Determination of the pressure at which AgSiB (P6_3/mmc) attains a target change in volume per atom

It was to be determined at which pressure the change in volume per atom of AgSiB (P6_3/mmc) comes to -2.9 % within 0.3 %. Calculations were performed with CP2K 2026.2 at the PBE level. Runs are available at 2.5, 5, 7.5 and 10 GPa only.

The search was started at 5 GPa. The result was -4.9 %. The first value lies below the target. To establish which way to proceed, a second run was carried out at 2.5 GPa. The result was -2.7 %. This lies within the tolerance, and the search is ended. The setting at which exactly -2.9 % would be obtained is estimated by interpolation at about 2.73 GPa.